### Screening crystals of four elements for a chosen minimum direct gap

Which of 9 crystals of four elements has a minimum direct gap of 0.50 eV, within 0.06 eV? To answer this, we calculate the minimum direct gap of one candidate after another with r2SCAN+rVV10 in VASP. The crystal structures used here had previously been relaxed with rev-vdW-DF2.

The table below gives the mean atomic mass of every candidate, which is known beforehand.

```
candidate     structure  mean atomic mass (u)
PbAs2Se5C          P3m1                    85
NbPb2SbO6          Pmm2                    73
ZrPtSe3S             Pm                    93
SnPb4TeSe4          R3m                   139
GeSb2Te2S2          R3m                    91
GeBi2Sb2I2         R-3m                   141
KInBrCl            Amm2                    67
WMoSeS3              Pm                    76
Ge2Sb4Te5Se3         Cm                   108
```

Since earlier results for crystals of four elements show that a higher mean atomic mass mostly accompanies a smaller minimum direct gap, we let the mean atomic mass guide the choice.

The search starts at GeSb2Te2S2, whose calculated minimum direct gap is 0.60 eV. This is too high, so a crystal with a higher mean atomic mass is taken next: ZrPtSe3S, with a mean atomic mass of 93 u. It gives 0.78 eV. The result for ZrPtSe3S has moved away from the target, contrary to the rule of thumb. Evidently the mean atomic mass is not all that determines the outcome. The search continues. Since the value is too high, the next candidate should have a higher mean atomic mass. We choose Ge2Sb4Te5Se3 (108 u), which gives 0.51 eV. This crystal is therefore the one sought, and the search ends here.